# Tuning the Fermi velocity of NbCrN2 (Pmm2) by strain along [001] under uniaxial stress

We search for the strain along [001] under uniaxial stress that brings the Fermi velocity of NbCrN2 (Pmm2) to 2.79 ×10⁵ m/s ± 0.01 ×10⁵ m/s, using PBEsol in VASP 6.6.1. Calculations are available only at -1.2, 0, +1.2 and +2.4 %.

The first run, at 0 %, gives 2.71 ×10⁵ m/s. With the value too low and only one point so far, the next calculation is placed at -1.2 %, which yields 2.79 ×10⁵ m/s. That matches the target of 2.79 ×10⁵ m/s within the tolerance, and the search stops here.